Among 10 crystals that contain cadmium, we search for one with a maximum zone-centre phonon frequency without LO shift of 165.24 cm⁻¹ within 20.00 cm⁻¹. Candidates are computed one by one using MACE-MPA-0 in MACE 0.3.16. For each candidate, the volume per atom from earlier calculations is shown below.

```
candidate          structure  volume per atom (Å³)
Ga4CdSnO8              F-43m                12.348
Nb4AlCdC2              P-6m2                15.492
CsCdCl3     cubic perovskite                30.528
Cd3TeSeS                Imm2                30.809
MnCd2Cu               P4/mmm                17.187
ZnCdGePbO6                R3                12.324
Cd2SeSO8                Amm2                14.604
Zn2CdTe3              Cmc2_1                32.005
Cd5TeSe2S2             I-4m2                29.746
MgZnCd2Se4                Pm                27.808
```

Among crystals that contain cadmium, a larger volume per atom has mostly gone with a lower maximum zone-centre phonon frequency without LO shift in earlier results. The choice of candidates follows this trend.

For Cd2SeSO8, the first candidate, the calculated maximum zone-centre phonon frequency without LO shift is 1088.33 cm⁻¹. Since the value is too high, Zn2CdTe3 is tried next, having a larger volume per atom of 32.005 Å³. It yields 166.35 cm⁻¹. This crystal is the one sought, and the search ends after two runs.